Among 12 crystals of three elements, a crystal with a minimum direct gap of 2.4 eV ± 0.1 eV is sought. Candidates are calculated one by one with WC in GPAW. The calculations used structures previously relaxed with HSE06.

Known mean atomic mass of the candidates:

| candidate | structure | mean atomic mass (u) |
|---|---|---|
| SrZrN2 | R-3m | 51.7 |
| CdTiO3 | I4/mcm | 41.7 |
| Hf3Si3N8 | C2 | 52.3 |
| CaTiO3 | I4/mcm | 27.2 |
| ZrSiO4 | I4_1/amd | 30.6 |
| CdPb5S6 | C2/m | 111.7 |
| In2Ge2O7 | C2/m | 44.3 |
| Al2BAs3 | Imm2 | 48.3 |
| Zr3TiO8 | I-42m | 37.5 |
| AlInP2 | I-42d | 50.9 |
| AlInP2 | P3m1 | 50.9 |
| CsIBr2 | R-3m | 104.9 |

Trend for crystals of three elements from earlier results: higher mean atomic mass, mostly smaller minimum direct gap. The search follows this trend.

First, CdTiO3 is calculated, giving 1.8 eV.

Below target, so the next choice is CaTiO3, with a lower mean atomic mass of 27.2 u. It yields 2.3 eV.

This is within the tolerance of the target, so this crystal is the one sought.